**Maximum zone-centre phonon frequency without LO shift across a set of crystals of space group Pnma**

Among 12 crystals of space group Pnma, a crystal with a maximum zone-centre phonon frequency without LO shift within 9 cm⁻¹ of 151 cm⁻¹ is sought. Each candidate is calculated in turn with r2SCAN, using the unnamed code. The volume per atom of each candidate, known from earlier calculations, is listed below.

| candidate | volume per atom (Å³) |
|---|---|
| ThTe2 | 32.03 |
| BaZrS3 | 24.78 |
| PbF2 | 15.96 |
| CuAsS2 | 19.51 |
| BaBr2 | 34.56 |
| CsPbBr3 | 38.48 |
| YCuS2 | 20.25 |
| NiGe | 13.29 |
| CuBiS2 | 22.00 |
| LaLuSe3 | 27.50 |
| LuTa3O9 | 11.46 |
| Ca2Si | 27.54 |

Among crystals of space group Pnma, a larger volume per atom has mostly gone with a lower maximum zone-centre phonon frequency without LO shift in earlier results, and the search uses this as a guide.

We start with BaBr2, which gives 132 cm⁻¹. Being below the target, this calls for a smaller volume per atom. ThTe2, at 32.03 Å³, gives 151 cm⁻¹. The crystal matches the target value 151 cm⁻¹ within the tolerance, which ends the search.